The task is to find the biaxial strain in the (001) plane that brings the density of Cs2Pb2IBr2Cl3 (Pmm2) to 4.608 g/cm³, within 0.010 g/cm³. Each run is a PBEsol calculation in the unnamed code. Only the settings -1, 0, +1 and +2 % are open to us.

The first run, at 0 %, gives 4.533 g/cm³. So far the value is too low. We know that stretching a crystal usually lowers its density. The search therefore moves to -1 %. The result is 4.604 g/cm³. This falls within the tolerance. No further runs are needed.